Adjusting the biaxial strain in the (010) plane to reach a target volume per atom in TiNb (Cmmm)

I looked for the biaxial strain in the (010) plane at which TiNb (Cmmm) has a volume per atom of 17.186 Å³, allowing 0.020 Å³ either way, using PBEsol in SIESTA. Only the settings 0, +1, +2 and +3 % can be run, and no values in between.

I began at 0 %, which gave 17.039 Å³. It is known that stretching a crystal usually gives it more volume. As the value was too low, the next run used +1 %, and the result was 17.176 Å³. As this is within the tolerance, no further runs were needed. The search took two runs in total.